## Screening crystals that contain lanthanum for a target volume per atom

Which of 9 crystals that contain lanthanum has a volume per atom of 31.81 Å³, within 0.60 Å³? The volume per atom is calculated with r2SCAN in the unnamed code, one candidate at a time. Known values of mean atomic mass for the candidates are as follows.

```
candidate	mean atomic mass (u)
LaC (rock salt)	75
LaBeAsO (P4/nmm)	60
La3GaN4 (Pm)	68
La3Sb (Cu3Au type)	135
LaTl (CsCl type)	172
La2H3 (P-3m1)	56
La2AsN (P4/mmm)	92
La2FeCo2C (Immm)	77
LaRhGe3 (I4mm)	92
```

The choice is guided by earlier results for crystals that contain lanthanum: where the mean atomic mass is higher, the volume per atom is mostly larger too.

For La2FeCo2C, the first candidate, the volume per atom is 17.88 Å³. Below target, so the search moves to a higher mean atomic mass: La3Sb at 135 u gives 31.36 Å³. That matches the target of 31.81 Å³, so this is the crystal the search was looking for. Total: two runs.